# Matching a target maximum zone-centre phonon frequency without LO shift within a set of crystals that contain fluorine

To find a crystal with a maximum zone-centre phonon frequency without LO shift of 405.5 cm⁻¹ (tolerance 10.0 cm⁻¹) among 10 crystals that contain fluorine, we calculated candidates individually with SevenNet-0 in SevenNet.

Values of the bulk modulus from earlier calculations are available for all candidates and are collected in the table below.

```json
[
  {"candidate": "BePdF6", "structure": "R-3", "bulk modulus (GPa)": 51},
  {"candidate": "ScHgF4", "structure": "R-3m", "bulk modulus (GPa)": 72},
  {"candidate": "Mg2SnF6", "structure": "P-62m", "bulk modulus (GPa)": 58},
  {"candidate": "CaZrO2F2", "structure": "R3m", "bulk modulus (GPa)": 124},
  {"candidate": "BaPbI2F2", "structure": "R-3m", "bulk modulus (GPa)": 24},
  {"candidate": "Rb4AsF", "structure": "R-3m", "bulk modulus (GPa)": 18},
  {"candidate": "SrZrS2F2", "structure": "P4mm", "bulk modulus (GPa)": 100},
  {"candidate": "Cs2SnPbF6", "structure": "P4/mmm", "bulk modulus (GPa)": 41},
  {"candidate": "LuAgF4", "structure": "R-3m", "bulk modulus (GPa)": 71},
  {"candidate": "Na3Ag2F5", "structure": "Immm", "bulk modulus (GPa)": 43}
]
```

Earlier results for crystals that contain fluorine show that those with a higher bulk modulus mostly have a higher maximum zone-centre phonon frequency without LO shift, and this trend guided the choice of candidates.

For BaPbI2F2, the first candidate, the calculated maximum zone-centre phonon frequency without LO shift is 215.5 cm⁻¹.

Next, LuAgF4 was chosen for its higher bulk modulus of 71 GPa, since the previous value was too low. It yields 435.9 cm⁻¹.

Next, Mg2SnF6 was chosen for its lower bulk modulus of 58 GPa, since the previous value was too high. It yields 413.3 cm⁻¹.

No other candidates were needed, because this crystal meets the target of 405.5 cm⁻¹ within the tolerance.